Dependence of the band gap of ScInSiGeO7 (P1) on biaxial strain in the (001) plane

For ScInSiGeO7 (P1), the biaxial strain in the (001) plane is adjusted until the calculated band gap lies within 0.004 eV of 3.263 eV. All runs use PBEsol in GPAW. The atomic positions and cell shapes come from an earlier relaxation with r2SCAN. The set of permitted settings is restricted to -1, -0.5, 0, +0.5 and +1 %.

Starting at 0 %, the result is 3.229 eV. This is too low. A single run does not show the direction of change, so a second run is made at −1 %, giving 3.265 eV. The result lies within the tolerance, so the search ends here.